The ionisation energy of Ga2In2AsN3 (R3m) depends on the thickness of a film with (11-20) faces. The setting at which it reaches 5.642 eV, within 0.040 eV, is located here by calculations with r2SCAN in VASP. Calculations can be performed only at the following settings: 3.5, 5.3, 7.1 and 8.9 Å.

The initial run is made at 7.1 Å. It gives 5.126 eV.

The result lies below the target. To establish which way to move, a second run is made at 8.9 Å, yielding 4.844 eV.

The last step went in the wrong direction, so the next run is made on the other side, at 3.5 Å. It gives 5.639 eV.

The result is thus close enough to the target, and the search is complete after three runs.